Calculations with PET-MAD-S 1.6 in UPET were made one candidate at a time to find which of 12 lead-doped crystals had a substitution energy of 6.1 eV, with a tolerance of 0.3 eV. Values of the distance to the site's neighbours, known for each candidate from earlier work, are given in the table below.

\begin{tabular}{lrrr}
\hline
candidate & crystal structure & defect & mean distance to neighbours (Å) \\
\hline
CaBe2Ge2 & P4/nmm & Pb-doped, cell of 30 atoms & 2.565 \\
Al2InP3 & P3m1 & Pb-doped, −2.4\% biaxial strain in the (0001) plane, cell of 24 atoms & 2.581 \\
TlPt5Si & P4/mmm & Pb-doped, +2.25\% biaxial strain in the (001) plane, cell of 28 atoms & 2.917 \\
Ti3Ga & P6\_3/mmc & Pb-doped, cell of 24 atoms & 2.919 \\
La2BiO2 & I4/mmm & Pb-doped, cell of 25 atoms & 3.885 \\
ZrHfTiN3 & P3m1 & Pb-doped, cell of 24 atoms & 2.426 \\
Zr5HfN6 & P-1 & Pb-doped, cell of 24 atoms & 2.476 \\
In2Pt8As & P4/mmm & Pb-doped, cell of 44 atoms & 2.889 \\
ScInN2 & Pmm2 & Pb-doped, cell of 24 atoms & 2.345 \\
InCuSe2 & I-42d & Pb-doped, cell of 32 atoms & 2.845 \\
GaInTe2 & R-3m & Pb-doped, cell of 52 atoms & 3.177 \\
ScInCu2 & Heusler & Pb-doped, cell of 32 atoms & 2.820 \\
\hline
\end{tabular}

Earlier results for lead-doped crystals had shown that those with a larger distance to the site's neighbours mostly had a lower substitution energy, and this guided the choice.

For Pb-doped TlPt5Si, the first candidate, the substitution energy was −0.2 eV.

The value lay below the target. The next candidate therefore had a smaller distance to the site's neighbours: Pb-doped ZrHfTiN3, with 2.426 Å, which gave 6.9 eV.

A straight line through the last two results put the target at a distance to the site's neighbours of about 2.481 Å. Of the candidates left, Pb-doped Zr5HfN6 came nearest, at 2.476 Å, and it gave 6.3 eV.

This result met the target of 6.1 eV within the tolerance, so the crystal sought had been identified after three runs.